# Which biaxial strain in the (0001) plane gives NbMoN2 (P-6m2) the wanted in-plane stress

The question here is which biaxial strain in the (0001) plane brings the in-plane stress of NbMoN2 (P-6m2) to -6.82 GPa, within 1.00 GPa. I ran r2SCAN in VASP 6.6.1 to find it. The available runs cover -2, -1, +1 and +2 % and nothing in between.

Starting at +1 %, I obtain 6.66 GPa. At this point the value was too high, and it is known that more stretching needs more tensile stress. Following that, I tried -2 %, which gave -14.72 GPa. Drawing a straight line through the last two results puts the target at about -0.9 %. At -1 %, the nearest setting I can use, the result is -7.17 GPa. This result meets the target within the tolerance, and three runs were enough.